Search for the biaxial strain in the (0001) plane that yields a specified bulk modulus in Al4C3 (R-3m)

The biaxial strain in the (0001) plane at which the bulk modulus of Al4C3 (R-3m) reaches 177.0 GPa, within 1.0 GPa, is determined from calculations with PBEsol in Quantum ESPRESSO. The set of settings for which runs are possible is limited to -1, -0.5, 0, +0.5 and +1 %.

The search is started at 0 %, which yields 165.5 GPa. A second run is required because the first value lies below the target and a single point does not indicate the direction. At -0.5 %, 171.1 GPa is obtained. The straight line through the two latest values crosses the target at roughly -1.03 %. Accordingly, -1 % is chosen as the nearest available setting, and 176.8 GPa is obtained. This is within the tolerance of the target, 177.0 GPa, and the search was ended after three runs.